Which of 12 crystals that contain ruthenium has a formation energy of 0.5290 eV/atom, within 0.0800 eV/atom? We calculate the formation energy for one candidate at a time. Each run uses MACE-MPA-0 in MACE 0.3.16. The table below lists the mean nearest-neighbour distance of each candidate from earlier calculations.

| candidate | structure | mean nearest-neighbour distance (Å) |
|---|---|---|
| AgRu | WC type | 2.7440 |
| Ni2RuSn | Heusler | 2.6233 |
| HfRuPb2O6 | Fm-3m | 2.1878 |
| Sr2ScRuO6 | R-3 | 2.1096 |
| HfRuSn2O6 | P4/mmm | 2.1682 |
| Ru4Si3Ge | R3 | 2.4188 |
| AlGaCoRu | P4mm | 2.5415 |
| Ni7Ru | Fm-3m | 2.5247 |
| Ru2GeO | P-6m2 | 2.3771 |
| Ti7Al4Ru3 | P4mm | 2.7131 |
| PtRu3Si3Ge | Pm | 2.4456 |
| Nb2CoRu | P4/mmm | 2.7087 |

For crystals that contain ruthenium, earlier results link two properties. A larger mean nearest-neighbour distance mostly comes with a higher formation energy. We pick candidates with this in mind. HfRuPb2O6 is calculated first. Its formation energy is −1.9119 eV/atom. The result is below the target. The next candidate should have a larger mean nearest-neighbour distance. We take AgRu, whose mean nearest-neighbour distance is 2.7440 Å. It gives 0.5425 eV/atom. The result is close enough to the target. This crystal is the answer.